Calculations with r2SCAN in GPAW 26.7.0, one candidate at a time, are used to find which of 14 crystals of space group Pm has a minimum direct gap of 1.289 eV, within 0.100 eV.

Before the search, we gather the formation energy of each candidate from earlier calculations into a table.

```
candidate	formation energy (eV/atom)
Zr3SiGe2N8	-0.9653
In4AsP3	-0.3794
CsKGe2Br6	-1.3170
Zr3TiS2O6	-3.0428
Cs2GeSnCl6	-1.5980
Pb4Te2SeS	-0.5156
Cd4SeS3	-0.8013
Al3InO6	-2.6435
Zn7HgTe8	-0.5216
Zr3TiTe2O6	-2.7688
Zn6TeSe3S2	-0.8286
Sn4Te2SeS	-0.3196
Si3Ge12Sn	0.0346
Zr3TiSe2O6	-2.9535
```

We can be guided by a trend seen before in crystals of space group Pm: those with a higher formation energy mostly have a smaller minimum direct gap. We start with Cs2GeSnCl6. The calculation gives 3.868 eV. The result is above the target. The next candidate should have a higher formation energy, so we take Si3Ge12Sn (0.0346 eV/atom) and obtain 0.283 eV. The linear estimate from the last two results is a formation energy of about -0.4235 eV/atom. We take In4AsP3, whose formation energy of -0.3794 eV/atom is nearest, and obtain 0.809 eV. A straight line through the last two results puts the target at a formation energy of about -0.7572 eV/atom. Of the remaining crystals, Cd4SeS3 comes nearest (-0.8013 eV/atom), and it gives 1.373 eV. We have found the crystal we were looking for, which ends the search.